Aim: find among 16 crystals that contain magnesium one whose formation energy is -0.405 eV/atom, within 0.070 eV/atom. Candidates are run one by one with PBEsol in VASP.

Values of mean nearest-neighbour distance already calculated for the candidates:

| candidate | mean nearest-neighbour distance (Å) |
|---|---|
| Mg6SiGe2 (Immm) | 2.74 |
| MgH2 (rutile) | 1.92 |
| Mg2CdSn (F-43m) | 3.10 |
| Mg2Hg2Te3Se (Fmm2) | 2.69 |
| Mg5HgO6 (P-6m2) | 2.06 |
| Mg6Cd2Se3S5 (P3m1) | 2.48 |
| MgCd5O6 (C2) | 2.10 |
| MgAg (P3m1) | 2.88 |
| MgHg3O4 (Pmmm) | 2.23 |
| MgCu4O5 (I-4m2) | 1.93 |
| Mg3HgSe2S2 (Cmm2) | 2.50 |
| Li7Mg (P-6m2) | 3.02 |
| LaLuMgS4 (I4mm) | 2.48 |
| Mg3Zn6Cd3Se8S4 (Cm) | 2.41 |
| Mg2AgAu (P4/mmm) | 2.83 |
| MgGa2In2CdO8 (Pm) | 2.01 |

The choice is steered by earlier results for crystals that contain magnesium, in which mean nearest-neighbour distance and formation energy mostly rise together, a larger mean nearest-neighbour distance going with a higher formation energy.

First up is Li7Mg, which gives -0.019 eV/atom. Above target, hence a candidate with a smaller mean nearest-neighbour distance: Mg2AgAu, with 2.83 Å, giving -0.436 eV/atom. This crystal is the one sought, and the search ends.